The question here is at which biaxial strain in its plane the mean nearest-neighbour distance of WMoSe2S2 (single layer) reaches 2.479 Å, within 0.001 Å, and we answer it with GFN1-xTB calculations in tblite 0.8.0. Now, runs can be done at 0, +0.75, +1.5 and +2.25 %, but not at any other setting.

First we try 0 %. That gives 2.463 Å. The value so far is too low, and since stretching a crystal usually moves its atoms apart, the next setting to try is +0.75 %, which gives 2.468 Å. The linear estimate from the last two runs is about +2.40 %. We take +2.25 %, as close as we can get, which gives 2.479 Å. That is close enough, and with three runs made the search is finished.